Which of these 14 crystals of the CsCl type reaches a lattice parameter a of 2.75 Å (within 0.06 Å)? We check one candidate after another with PBEsol calculations in VASP 6.6.1.

Here are the candidates with their known mean atomic mass:

| candidate | mean atomic mass (u) |
|---|---|
| AlP | 29.0 |
| SiO | 22.0 |
| CuPd | 85.0 |
| YCu | 76.2 |
| RbCl | 60.5 |
| BN | 12.4 |
| EuS | 92.0 |
| NaI | 74.9 |
| CuI | 95.2 |
| GaN | 41.9 |
| CsBr | 106.4 |
| RbBr | 82.7 |
| CaO | 28.0 |
| TaSi | 104.5 |

To choose among the candidates, we lean on earlier results for crystals of the CsCl type. In those, a higher mean atomic mass mostly came with a larger lattice parameter a.

1. The first candidate is CsBr, and its lattice parameter a comes out as 4.25 Å.
2. Too high, so the next candidate should have a lower mean atomic mass. We take SiO (22.0 u) and get 2.77 Å.

So this crystal matches within the tolerance, and the search stops here.